## A target bulk modulus among crystals of space group P4/mmm that contain silver

The task is to find, among 10 crystals of space group P4/mmm that contain silver, a crystal with a bulk modulus of 74 GPa, to within 5 GPa. Each candidate is calculated separately with PBEsol in VASP. The table below lists the volume per atom of each candidate from earlier calculations.

```
candidate   volume per atom (Å³)
InCuAg2                     16.4
AgHg2N                      24.3
YScAg2                      21.2
Ni4CuAgSn2                  13.5
NaAgBr2                     24.0
AgIr2W                      15.1
TiAl2Ag                     15.7
CuAgBr2                     20.8
Ag2BrCl                     21.6
ZnAg                        15.2
```

Among crystals of space group P4/mmm that contain silver, a larger volume per atom has mostly gone with a lower bulk modulus in earlier results. The search uses this to choose candidates.

1. For ZnAg, the first candidate, the calculation gives 114 GPa.
2. This is too high, so the next candidate has a larger volume per atom: InCuAg2, with 16.4 Å³. It gives 111 GPa.
3. The result exceeds the target. We pick a crystal with a larger volume per atom, CuAgBr2 at 20.8 Å³, and obtain 58 GPa.

The search ends without a match. Based on the results so far and the search rule, the wanted crystal should have a volume per atom between 16.4 Å³ and 20.8 Å³, but none of the untried candidates falls in that range. The closest result came from CuAgBr2, with 58 GPa.